For ZrO2 (anatase), which pressure brings the shortest interatomic distance to 2.048 Å, within 0.001 Å? We calculate it with PBEsol, using the unnamed plane-wave code. The settings we can actually compute are -1, 0, 0.3, 0.7, 1.5, 3, 5 and 7.5 GPa, and no others.

At 0 GPa the result is 2.065 Å. So far the result is too high. The physics helps here: pressure usually brings the atoms closer together. Following that, we run 3 GPa and obtain 2.055 Å. Drawing a line through the last two points puts the target near 5.10 GPa. We take 5 GPa, the closest option, and get 2.048 Å. That is within the tolerance, so the search stops here.